The volume per atom of Fe2TeSe (P-6m2) is to be brought to 15.888 Å³, within 0.020 Å³. The required strain along [1-100] under uniaxial stress is found by runs with PBEsol, done in VASP. No settings other than -3, -1.5, 0, +1.5 and +3 % can be used for the runs.

The first run is made at +3 %. It gives 16.301 Å³. The present value is too high. The side to search is set by a known relation: stretching a crystal usually gives it more volume. Accordingly +1.5 % is used. It yields 16.192 Å³. The last two runs are joined by a straight line. It meets the target at about -2.7 %. At -3 %, the nearest setting, 15.877 Å³ is found. The tolerance is met, so no further runs are needed.